To answer at which strain along [001] under uniaxial stress the mean nearest-neighbour distance of Ti8Si5Ge3 (P2/m) reaches 2.6030 Å within 0.0010 Å, runs with PBEsol in the unnamed code are carried out. Only the settings 0, +1, +2 and +3 % were available for the runs.

At +3 %, the first run yields 2.6290 Å. It is known that stretching a crystal usually moves its atoms apart. With the present value too high, the next run therefore uses +2 %, which yields 2.6202 Å. A straight line through the last two runs reaches the target at about 0.0 %. The nearest available setting is 0 %, and it gives 2.6024 Å. This is within the tolerance, so the search ends here.